Which of 11 crystals that contain tungsten has a minimum direct gap of 1.514 eV, within 0.020 eV? The minimum direct gap is calculated with PBE+D3(BJ) in the unnamed plane-wave code, one candidate at a time. Volume per atom for each candidate, from earlier calculations:

\begin{tabular}{lr}
\hline
candidate & volume per atom (Å³) \\
\hline
WMoO4 (Cm) & 11.46 \\
WMo3Se3S5 (Cm) & 18.22 \\
WTeS (Cm) & 21.46 \\
WMoO4 (P-3m1) & 11.48 \\
WMoSe3S (Pmn2\_1) & 19.20 \\
WMo3S8 (Cm) & 17.26 \\
W3MoSe8 (Pmm2) & 19.82 \\
W2Mo2SeS7 (Cm) & 17.68 \\
HfW2Se2S4 (Cm) & 19.38 \\
W2TeS3 (P3m1) & 18.92 \\
W2MoSeS5 (Cm) & 17.76 \\
\hline
\end{tabular}

Guide: for crystals that contain tungsten, earlier results show a smaller minimum direct gap mostly where the volume per atom is larger.

The first run, for W2MoSeS5, gives 1.470 eV. The result is too low. WMo3S8, with the smaller volume per atom of 17.26 Å³, follows and gives 1.515 eV. This is the crystal sought. The search took two runs.